### Screening crystals that contain carbon for a target formation energy

Among 11 crystals that contain carbon, one with a formation energy of 0.535 eV/atom, within 0.040 eV/atom, is sought. Candidates are calculated one at a time with PBEsol in VASP.

Values of volume per atom for the candidates, taken from earlier calculations:

```
candidate    structure  volume per atom (Å³)
Ta3Nb2Si3C2       Imm2                14.312
Ti2Al2CN          Imm2                12.186
HfNbSi2C4         P3m1                12.564
TiCr3Al2C2        P3m1                11.402
TiNb4CN4          C2/m                10.386
Sc3AlC           Pm-3m                17.879
Fe6Ge2C          P-62m                10.759
SiSn2C             R3m                21.045
Si7Sn3C2            Cm                17.975
HfMoCN          P4/mmm                10.910
NbMo3C2N2         Pmm2                10.214
```

The choice is guided by earlier results for crystals that contain carbon: where the volume per atom is larger, the formation energy is mostly higher as well.

The first candidate is TiCr3Al2C2, with a formation energy of -0.363 eV/atom.

Since the value is too low, the search moves to a larger volume per atom: Sc3AlC (17.879 Å³), giving -0.620 eV/atom.

Sc3AlC moved the result away from the target, so the volume per atom is not the only factor. The search continues. Since the value is too low, the search moves to a larger volume per atom: SiSn2C (21.045 Å³), giving 0.555 eV/atom.

This crystal meets the target 0.535 eV/atom within the tolerance and ends the search after three runs.